Searching among crystals that contain calcium for a target band gap

We want a crystal with a band gap of 3.0 eV, within 0.2 eV, from a list of 13 crystals that contain calcium. Method: r2SCAN, program: GPAW 26.7.0, one candidate per run. All geometries had been relaxed with PBEsol before this step. We already have the mean atomic mass for all candidates, listed here:

| candidate | mean atomic mass (u) |
|---|---|
| CaAu2Si2 (I4/mmm) | 98.0 |
| CaCl2 (Pnnm) | 37.0 |
| CaCu2GeTe4 (I-42m) | 93.8 |
| SrCaBi (I4/mmm) | 112.2 |
| Ca2HfGeO6 (P4/mmm) | 42.7 |
| CaY2Se4 (spinel) | 76.3 |
| CaMoO4 (I4_1/amd) | 33.3 |
| Rb2CaH4 (I4/mmm) | 30.7 |
| Ca3P2O8 (R-3m) | 23.9 |
| SrCaMg4 (P6_3mc) | 37.5 |
| CaMgS2 (R-3m) | 32.1 |
| CaCoSi2O6 (C2/c) | 25.1 |
| Ca3VAs2C (P-6m2) | 47.6 |

In earlier results for crystals that contain calcium, those with a higher mean atomic mass mostly showed a smaller band gap. So we lean on the mean atomic mass when choosing. SrCaBi goes first and gives 0.0 eV. Below target. Next is CaY2Se4, with a lower mean atomic mass (76.3 u). Result: 2.5 eV. Too low, so we chose Ca3VAs2C, with a lower mean atomic mass of 47.6 u. It gives 0.0 eV. That went the wrong way for Ca3VAs2C. Mean atomic mass clearly isn't the whole story, but the search goes on. Since the value falls short of the target, we pick Ca3P2O8, with a lower mean atomic mass of 23.9 u. Its result is 6.3 eV. Drawing a straight line through the two latest points suggests a mean atomic mass near 36.3 u. So next is CaCl2 (37.0 u): 6.0 eV. Since the value exceeds the target, the next candidate is Ca2HfGeO6, whose mean atomic mass is higher at 42.7 u. Its result is 3.1 eV. So this crystal is the one the search was after. Done after six runs.